## Finding a crystal with a set formation energy among crystals of space group Cmmm

One of 14 crystals of space group Cmmm is wanted whose formation energy is −2.00 eV/atom within 0.08 eV/atom. The formation energy comes from vdW-DF-C09 runs in SIESTA 5.4.2, one crystal per run.

Already available for every candidate is its mean atomic mass:

```
candidate      mean atomic mass (u)
Al6Ni2CuPt3                    77.3
Ti2Al6CuPt3                    75.5
WSO                            77.3
HfTi3N4                        47.3
HfW3N4                         98.3
TaNbW4                        168.2
RuSO                           49.7
TiVGe2                         61.0
Al8CoNiRh2Ru4                  59.0
IrSO                           80.1
NbSO                           47.0
Al8CoRh2IrRu4                  67.3
TiNbGe2                        71.5
Ba2SrHf3O9                     69.4
```

Among crystals of space group Cmmm, a higher mean atomic mass has mostly gone with a higher formation energy in earlier results, and the search uses this.

The calculation for WSO, the first candidate, yields −1.34 eV/atom. The result is above the target. We move to a lower mean atomic mass and take Al8CoNiRh2Ru4 (59.0 u), which gives −0.74 eV/atom. Against the rule of thumb, the value for Al8CoNiRh2Ru4 is further from the target. The mean atomic mass is clearly not the whole story. Since that is too high, NbSO, with a lower mean atomic mass of 47.0 u, is next. Result: −2.00 eV/atom. It meets the target −2.00 eV/atom, and the search ends with this crystal.